Calculations with PBE+D3(BJ) in GPAW tell us at which strain along [11-20] under uniaxial stress the uniaxial stress of Ga3InSe4 (P3m1) equals 0.48 GPa within 0.10 GPa. The available runs use -1.5, -0.75, +0.75 and +1.5 %, and nothing lies in between.

At -1.5 %, the first calculation yields -1.18 GPa. At this point the value is too low. The next run uses -0.75 %, because more stretching needs more tensile stress, and it gives -0.58 GPa.

A straight line through the last two runs reaches the target at about +0.58 %. The nearest available setting is +0.75 %, and it gives 0.55 GPa. This lies within the tolerance, so the search stops after three runs.